The question is which of 11 crystals that contain cobalt has a net spin moment per atom of 1.78 μB, within 0.06 μB. The net spin moment per atom is calculated one candidate at a time with r2SCAN in the unnamed code. Structural relaxation was done separately, using PBEsol.

The density of states near the Fermi level of each candidate is known from earlier calculations. The values are listed below.

\begin{tabular}{lrr}
\hline
candidate & structure & DOS within 0.2 eV of the Fermi level (states/eV per atom) \\
\hline
Fe3CoAuPd & Amm2 & 0.6 \\
Mn2ZnCoGe2 & P-6m2 & 0.5 \\
VAlCo2 & Heusler & 0.3 \\
ZnCoPb2S4 & P4/mmm & 0.4 \\
Fe2CoNi2 & R3m & 0.9 \\
Fe4CoNiPt2 & Cm & 0.7 \\
CrCo3Si4 & R3 & 0.4 \\
CoCu2Ru & P3m1 & 0.7 \\
CoPt & CsCl type & 0.8 \\
Li2Co3Ni3C2 & P-4m2 & 0.7 \\
Co2Pd2SiGe & P-6m2 & 0.4 \\
\hline
\end{tabular}

For crystals that contain cobalt, earlier results link the density of states near the Fermi level and the net spin moment per atom. Where the density of states near the Fermi level is higher, the net spin moment per atom is mostly larger. This guides the selection.

We start with Li2Co3Ni3C2. The calculation gives 0.53 μB. The result falls short of the target. So we choose Fe2CoNi2, whose density of states near the Fermi level is higher at 0.9 states/eV per atom. Its result is 1.76 μB. This matches the target of 1.78 μB within the tolerance. It is the crystal that was sought.